# Target strain normal to the plane of FePd3 (Cu3Au type) and the corresponding biaxial strain in the (001) plane

The aim is to establish, by PBE calculations in VASP 6.6.1, the biaxial strain in the (001) plane at which the strain normal to the plane of FePd3 (Cu3Au type) equals -3.0 % to within 0.3 %. Calculations can only be run at the following settings: -2.4, -1.2, +1.2 and +2.4 %.

At -2.4 % the result is 3.0 %. Because a crystal that is stretched in a plane usually gets thinner across it, a value that is too high points towards +1.2 %. That setting is run next and yields -1.5 %. The last two runs, joined by a straight line, point to about +2.4 %. The run at +2.4 %, the nearest available, gives -3.1 %. This meets the target of -3.0 % within tolerance. The search is complete after three runs.